We want the mean nearest-neighbour distance of CaAlSi (P-6m2) at 2.730 Å, within 0.002 Å. Calculations with PBE in VASP 6.6.1 tell us which biaxial strain in the (0001) plane achieves this. We treat the settings as a discrete list: 0, +0.5, +1 and +1.5 %. A run at any value outside this list is not possible.

A first calculation at 0 % gives 2.710 Å.

The value so far is too low. Since stretching a crystal usually moves its atoms apart, we move to +0.5 %, which gives 2.720 Å.

The last two runs, joined by a straight line, put the target at about +1.00 %. We take +1 % as the nearest setting and find 2.730 Å.

This is within the tolerance, so the search stops here.